This page follows a search among 13 crystals that contain calcium for a maximum zone-centre phonon frequency without LO shift of 500.9 cm⁻¹, within 30.0 cm⁻¹. Each candidate gets its own LDA calculation in VASP.

Earlier calculations give the mean nearest-neighbour distance for every candidate, as the following table shows.

```
candidate                  mean nearest-neighbour distance (Å)
CaZnSi2O6 (C2/c)                                        1.7261
Ca4P2O (I4/mmm)                                         2.4763
SrCaHf2O6 (Amm2)                                        2.0885
CaO (rock salt)                                         2.3595
Ca2PI (R-3m)                                            2.9121
BaCaTi2O6 (Fm-3m)                                       2.1055
BaCaSn2O6 (P4/mmm)                                      2.1745
SrCaTi2O6 (I-42m)                                       2.0401
Ca2TiSnO6 (I4/m)                                        2.0319
SrCaSn2O6 (Imm2)                                        2.1085
CaCl2 (fluorite)                                        2.8265
CaCdSi2O6 (C2/c)                                        1.7384
CsCaH3 (cubic perovskite)                               2.4214
```

We choose candidates using a trend from earlier results for crystals that contain calcium: where the mean nearest-neighbour distance is larger, the maximum zone-centre phonon frequency without LO shift is mostly lower. We start with SrCaSn2O6, which gives 748.4 cm⁻¹. Since the value is too high, we try CsCaH3, which has a larger mean nearest-neighbour distance (2.4214 Å). It gives 1112.9 cm⁻¹. The result for CsCaH3 moves away from the target, against the rule of thumb, so the mean nearest-neighbour distance does not decide everything. We need a lower result, so we take Ca2PI, with a larger mean nearest-neighbour distance of 2.9121 Å. The calculation gives 263.6 cm⁻¹. From the last two points, a straight line gave about 2.7750 Å for the mean nearest-neighbour distance at the target. CaCl2, with 2.8265 Å, was nearest among those left and gave 205.8 cm⁻¹. For CaCl2, the value goes the wrong way, which shows that the mean nearest-neighbour distance is not all that counts. We need a higher result, so we take Ca4P2O, with a smaller mean nearest-neighbour distance of 2.4763 Å. The calculation gives 486.0 cm⁻¹. This crystal meets the target of 500.9 cm⁻¹, so the search ends after five runs.